Of 10 crystals that contain selenium, I want the one whose minimum direct gap is 1.7 eV, within 0.1 eV. Calculations with r2SCAN in GPAW are done for one candidate at a time. Structural relaxation was done beforehand with PBE.

Each candidate's mean atomic mass is already available and appears in the table below.

| candidate | mean atomic mass (u) |
|---|---|
| K8SeS3 (Pm-3m) | 40.7 |
| BaAg2SnSe4 (I222) | 98.5 |
| In2SeS (Pmn2_1) | 85.2 |
| Cd2HgTe2Se (I-4m2) | 126.6 |
| Sc2GeTe2Se2 (Imm2) | 82.2 |
| Pb2SeS (R-3m) | 131.4 |
| ZnSe (wurtzite) | 72.2 |
| Cd4Te2SeS (Pm) | 102.0 |
| Zn2SeS (P6_3mc) | 60.4 |
| ZnPbSeS (P3m1) | 95.9 |

Earlier results for crystals that contain selenium show that those with a higher mean atomic mass mostly have a smaller minimum direct gap. This guides the choice of the next candidate.

I start with K8SeS3, which gives 2.6 eV. That is too high, so the next candidate should have a higher mean atomic mass: ZnSe, with 72.2 u. It gives 1.8 eV. So this is the crystal that fits the target of 1.7 eV. The search ends after two runs.